Using HSE06 in the unnamed code, the mean nearest-neighbour distance is calculated for one candidate after another, in order to find which of 12 crystals that contain germanium reaches 1.838 Å within 0.030 Å.

For each candidate, the already known mean atomic mass is listed below.

```
candidate,structure,mean atomic mass (u)
Ag2HgGeSe2S2,Fmm2,89
Zn2Ge,antifluorite,68
Cu2HgGeS4,I-42m,66
Ti2Pd3WGe3,Amm2,91
AlGa3GeSb2Te,Cm,85
Zn4SiGe3O12,R3,35
AlCo2Ge2,P-3m1,58
ZrGeO4,I4_1/a,38
NiPtSiGe,Pmn2_1,89
SiGe,zinc blende,50
NiRuGe,P4/nmm,77
Si3Ge2SnN8,Pm,33
```

Earlier results for crystals that contain germanium show that those with a higher mean atomic mass mostly have a larger mean nearest-neighbour distance. This guides the choice of candidates.

1. For Zn2Ge, the first candidate, the calculation gives 2.608 Å.
2. Since the value is too high, a candidate with a lower mean atomic mass is chosen, namely Si3Ge2SnN8 (33 u). The calculation gives 1.770 Å.
3. The last two results suggest, by a linear estimate, a mean atomic mass of about 36 u. Zn4SiGe3O12 is closest among those left, at 35 u. It yields 1.867 Å.

The result matches the target of 1.838 Å within the tolerance, so this crystal is the one looked for, found after three runs.